Task: find the pressure at which the density of AlGaIn2S6 (P-6m2) reaches 4.032 g/cm³, within 0.005 g/cm³. Calculations use PBE in GPAW. Runs are possible at 0, 0.5, 1 and 2 GPa only.

We begin at 0 GPa and get 4.006 g/cm³. The value so far is too low. Since pressure raises the density, the next setting is 1 GPa. It gives 4.057 g/cm³. A linear estimate puts the target near 0.51 GPa. The run at 0.5 GPa, the nearest available, gives 4.032 g/cm³. The target was 4.032 g/cm³. This result is within the tolerance, so the search stops.